**Searching crystals that contain phosphorus for a target elastic constant C12**

The target is an elastic constant C12 of 54.5 GPa, within 1.0 GPa, and the candidates are 10 crystals that contain phosphorus. Calculations with PET-OMAD-S in UPET 0.3.1 are run for one candidate after another. Earlier calculations provide the mean nearest-neighbour distance for every candidate, as shown in the following table.

| candidate | mean nearest-neighbour distance (Å) |
|---|---|
| Ga2In4Sb5P (P3m1) | 2.6629 |
| Y3ZnTlP4 (P-43m) | 2.6163 |
| Ga3AsPN (P3m1) | 2.1786 |
| Al2AsP (P3m1) | 2.3953 |
| Al2BP3 (P3m1) | 2.1693 |
| Zn2GeSnP4 (I-4) | 2.3668 |
| NaLiAsPN4 (I-4) | 1.8252 |
| GaIn2AsP2 (I-4m2) | 2.4832 |
| Cu2PbAsP (P4mm) | 2.4956 |
| Ga3SbP2 (I-4m2) | 2.4192 |

For crystals that contain phosphorus, earlier results indicate that the elastic constant C12 is mostly lower where the mean nearest-neighbour distance is larger. The search uses this to decide which candidate to try.

The first calculation is for Ga2In4Sb5P. Its elastic constant C12 comes out as 32.8 GPa. The last result falls short of the target, so Ga3AsPN is calculated next, with a smaller mean nearest-neighbour distance of 2.1786 Å. It gives 61.1 GPa. The last two results, joined by a straight line, meet the target at a mean nearest-neighbour distance of about 2.2915 Å. Of the remaining crystals, Zn2GeSnP4 (2.3668 Å) is closest. It gives 57.3 GPa. From the last two points, a straight line predicts a mean nearest-neighbour distance of roughly 2.5055 Å. The nearest remaining crystal is Cu2PbAsP, with 2.4956 Å. It yields 40.1 GPa. By a straight line through the two latest results, the target lies near a mean nearest-neighbour distance of 2.3878 Å. So next is Al2AsP, at 2.3953 Å: 55.1 GPa. The search is complete after five runs, because this crystal matches the target within the tolerance.